We want a crystal with a band gap of 4.66 eV, within 0.06 eV, from a list of 11 films that contain yttrium. Method: PBEsol, program: VASP 6.6.1, one candidate per run.

For a start, here is the mean nearest-neighbour distance of each candidate from earlier calculations.

```
candidate,crystal structure,film,mean nearest-neighbour distance (Å)
YNbPd(110),I4mm,9.1 Å,2.6532
YS(001),–,"11 Å, Y at the surface",2.6887
YSc4N5(100),C2/m,18.6 Å,2.1606
YTi2S4I(101),P4/mmm,4.1 Å,2.3928
YInN2(110),P4/mmm,9.5 Å,2.3141
YCuSO(11-20),R3m,11.4 Å,2.1593
YTaO4(010),P2/c,5.4 Å,1.9426
YScN2(110),P4/mmm,11.7 Å,2.2608
YSc2InN4(100),I4/mmm,7.0 Å,2.2504
YScAlN3(11-20),P3m1,8.0 Å,2.0606
YZnPO(11-20),R-3m,5.8 Å,2.2585
```

The choice is guided by earlier results for films that contain yttrium, where a larger mean nearest-neighbour distance mostly came with a smaller band gap.

YInN2(110) goes first and gives 0.00 eV. Too low, so we chose YTaO4(010), with a smaller mean nearest-neighbour distance of 1.9426 Å. It gives 4.65 eV. That settles it: this is the crystal we were looking for.